The task is to determine at which biaxial strain in the (001) plane the strain normal to the plane of BaFeCoAs2 (I-4m2) comes to −1.965 % within 0.200 %. Each run is a PBE calculation in VASP. The setting cannot be varied freely here, because results can be obtained at -2, -1, +1 and +2 % and at no other values.

We begin at +1 % and obtain −1.087 %. At this stage the value is too high. It is known that a crystal that is stretched in a plane usually gets thinner across it, and so the setting +2 % should bring the value closer to the target. The run gives −2.091 %. The result is within the tolerance of the target, so we stop here, having made two runs. To hit −1.965 % exactly, interpolation between the runs suggests a setting of about +1.87 %.